## The biaxial strain in the (0001) plane at which ZrWSeS3 (P3m1) reaches a given volume per atom

To find the biaxial strain in the (0001) plane at which ZrWSeS3 (P3m1) has a volume per atom of 21.04 Å³ (within 0.08 Å³), calculations were run with r2SCAN+D3(BJ) using VASP 6.6.1. Within this data set, results can only be looked up at -2.4, -1.2, 0, +1.2 and +2.4 %.

The first run, at 0 %, gives 20.68 Å³. Because stretching a crystal usually gives it more volume, a value that is too low tells us which side to search next. The next setting is +2.4 %, with a result of 21.50 Å³. A linear estimate from the last two runs gives about +1.1 %. The next run is therefore at +1.2 %, the nearest available setting, and the result is 21.09 Å³. Since this falls within the tolerance, the search is complete.